Question: what share of Co replaced by Al gives LiCoO2 (R-3m) a volume per atom of 8.253 Å³, within 0.006 Å³? The runs below use PET-OMat-S as implemented in UPET. I can run calculations only at the following settings: 0, 33.3, 66.7 and 100 %.

My first run is at 0 %. It gives 8.134 Å³.

My first run used the setting at one end of the range, and its result came out too low. That leaves only settings on one side, so I ran 66.7 % next, which gives 8.227 Å³.

A straight line through the last two runs reaches the target at about 85 %. The nearest available setting is 100 %, which gives 8.255 Å³.

This meets the target within the tolerance, which ends the search after three runs.